Selection of a crystal by transverse speed of sound from crystals of space group Pa-3

The task was to identify which of 15 crystals of space group Pa-3 has a transverse speed of sound of 2.9 km/s within 0.1 km/s. The transverse speed of sound was computed successively for individual candidates with r2SCAN in VASP.

The candidates and their previously known mean atomic mass are as follows.

| candidate | mean atomic mass (u) |
|---|---|
| PtTe2 | 150 |
| PdP2 | 56 |
| SnO2 | 50 |
| AlAs | 51 |
| IrO2 | 75 |
| AlSb | 74 |
| PtAs2 | 115 |
| PdSe2 | 88 |
| PdAs2 | 85 |
| PtSb2 | 146 |
| InAs | 95 |
| PtP2 | 86 |
| GeO2 | 35 |
| NiTe2 | 105 |
| SiO2 | 20 |

Earlier results for crystals of space group Pa-3 show that those with a higher mean atomic mass mostly have a lower transverse speed of sound. This trend was used to guide the choice among the candidates.

The calculation for AlAs, taken first, gives 3.5 km/s.

With the value above the target, the search moved to AlSb, a crystal with a higher mean atomic mass (74 u), which gives 2.9 km/s.

This crystal thus satisfies the target of 2.9 km/s within the tolerance and is the one sought.